The candidates are 10 crystals of two elements, and the target is a density of 15.722 g/cm³, within 0.400 g/cm³. Calculations with PBEsol in VASP 6.6.1 treat them one at a time. For all candidates, the mean atomic mass is available beforehand:

| candidate | structure | mean atomic mass (u) |
|---|---|---|
| NiW | P4/mmm | 121.3 |
| Cu3Ru5 | Im-3m | 87.0 |
| Al3Pb | Cu3Au type | 72.0 |
| TaC2 | P6/mmm | 68.3 |
| AlCu3 | I4/mmm | 54.4 |
| Ta3B2 | P4/mbm | 112.9 |
| TiMo7 | Cmmm | 89.9 |
| RhRu2 | P-3m1 | 101.7 |
| NbRu | P4/mmm | 97.0 |
| Al5Ni | I4/mcm | 32.3 |

Earlier results show a trend among crystals of two elements: the mean atomic mass and the density mostly rise together, so a higher mean atomic mass points to a higher density. The candidates are chosen accordingly.

The search opens with Al3Pb, at 5.784 g/cm³. A value that is too low calls for a higher mean atomic mass, so NiW, whose mean atomic mass is 121.3 u, is calculated next, giving 15.529 g/cm³. The search therefore ends here, with this crystal as the one sought.